## Search over share of Zr replaced by Hf for a given mean nearest-neighbour distance in ZrPb2 (P2_1/m)

Calculations with PBEsol in GPAW serve to determine the share of Zr replaced by Hf at which ZrPb2 (P2_1/m) reaches a mean nearest-neighbour distance of 3.070 Å, within 0.001 Å. Calculations can be carried out only at the following settings: 0, 25, 50, 75 and 100 %.

The search starts at 0 %, which gives 3.058 Å.

Because the opening run used the extreme setting and fell short of the target, the remaining options all lie on one side of it. Next in line is 50 %, with a result of 3.061 Å.

A run further on, at 75 %, follows because the last step went the right way but stopped short. It gives 3.066 Å.

Next, a linear estimate through the last two runs gives about 95 %, so the run is made at 100 %, the nearest available. It gives 3.070 Å.

This is within the tolerance of the target, and the search ends.